This section determines the biaxial strain in the (11-20) plane at which Ti3Co7Mo3 (R3m) has an in-plane stress of -5.80 GPa, to within 0.80 GPa, using r2SCAN+rVV10 calculations in the unnamed plane-wave code. I could run the calculations only at the following settings: -1.5, -0.75, +0.75 and +1.5 %.

A first run at -1.5 % resulted in -7.37 GPa. The last result was too low, and because more stretching needs more tensile stress, the following run used +0.75 %. It returned 3.31 GPa. The results at -1.5 % and +0.75 % enclose the target. A run at -0.75 %, between them, gave -3.56 GPa. This search found no suitable setting. For the neighbouring settings -1.5 % and -0.75 %, the results lie on either side of -5.80 GPa, each outside the tolerance. I take -1.5 %, at -7.37 GPa, as the closest, and linear interpolation suggests about -1.19 %.